At which pressure does the density of ZrHf2Pb3O9 (P4/mmm) reach 9.900 g/cm³, within 0.030 g/cm³? Calculations with LDA in VASP answer this. At settings other than 0, 2.5, 5 and 10 GPa, no runs can be done.

The search begins at 0 GPa, with a result of 9.821 g/cm³.

It is known that pressure raises the density. With the current value too low, that points to 5 GPa, and the run there gives 10.069 g/cm³.

From the last two results, a straight line suggests roughly 1.6 GPa. The nearest choice is 2.5 GPa, which gives 9.948 g/cm³.

Outcome: no setting qualifies. The target, 9.900 g/cm³, sits between the results for the adjacent settings 0 GPa and 2.5 GPa, and both miss the tolerance. Best is 2.5 GPa, at 9.948 g/cm³. A linear estimate places the target near 1.6 GPa.